A screen of crystals that contain cadmium by minimum direct gap

Calculations with HSE06@PBE, run in GPAW, are made one candidate at a time to find which of 16 crystals that contain cadmium reaches a minimum direct gap of 2.5 eV, within 0.1 eV. Structural relaxation was done beforehand, with PBE. The known values of the mean atomic mass for all candidates are as follows.

```
candidate,structure,mean atomic mass (u)
Cd5PbSe6,P3m1,103.59
ZnCd2SnO4,Pmm2,59.11
Mg3Cd3Te2SeS3,P31m,70.04
In2CdO4,spinel,58.01
Mg2ZnCdO4,P4mm,36.30
Mg2CdO3,I-4m2,34.84
MgCdPb2O4,Pm,76.89
GaInCdO4,Imma,51.56
Cd6Se5S,P3m1,91.78
Zn2CdHgSe4,P-42m,94.96
Cd2SeSO8,Amm2,38.65
Be3Cd3Se5S,P3m1,65.93
Cd2TeSe,P-4m2,107.85
ZnCd3Te4,P-43m,114.13
ZnCdHgTe3,Cm,126.86
Zn3Cd5Se8,Cm,86.87
```

The choice here is guided by earlier results for crystals that contain cadmium: a higher mean atomic mass mostly comes with a smaller minimum direct gap.

The search begins with Cd2SeSO8. Its minimum direct gap is 4.1 eV. The result lies above the target. The next candidate therefore has a higher mean atomic mass: Zn3Cd5Se8, at 86.87 u, which gives 1.4 eV. Next comes Be3Cd3Se5S, whose mean atomic mass of 65.93 u is closest to the linear estimate of 67.22 u. Its result is 1.8 eV. Too low. A lower mean atomic mass should help, so GaInCdO4 (51.56 u) comes next and yields 2.4 eV. That matches the target of 2.5 eV, so this is the crystal that was sought.